### Finding the share of V replaced by Ti that gives VCo2Sn (Heusler) a target mean nearest-neighbour distance

Calculations with MACE-MPA-0 in MACE 0.3.16 are used to find at which share of V replaced by Ti the mean nearest-neighbour distance of VCo2Sn (Heusler) comes to 2.6120 Å, within 0.0010 Å. Only the settings 0, 25, 50, 75 and 100 % can be used.

We start at 100 %. The result is 2.6225 Å. The first run was at an end of the available range, and the result came out too high. This leaves settings on one side only. The next choice is 75 %, which gives 2.6117 Å. This value is within the tolerance of the target. The search took two runs in total. By interpolation, a value of exactly 2.6120 Å corresponds to about 75.7 %.